### Biaxial strain in the (100) plane needed for a chosen mean nearest-neighbour distance in GaIn4As3P2 (Imm2)

Which biaxial strain in the (100) plane brings the mean nearest-neighbour distance of GaIn4As3P2 (Imm2) to 2.5627 Å? We accept results within 0.0010 Å. Each run is done with SIESTA 5.4.2 at the PBEsol level. The list of possible settings is fixed: 0, +1, +2 and +3 %. Runs at other settings are not possible.

The search begins at +3 %, with a result of 2.5898 Å.
The last result is too high. The relevant physics is that stretching a crystal usually moves its atoms apart. +1 % lies on the side this suggests. Its result is 2.5716 Å.
Drawing a straight line through the last two results gives about 0.0 %. The next run is at 0 %, the nearest option. The result is 2.5621 Å.
That is close enough to 2.5627 Å. We stop after three runs.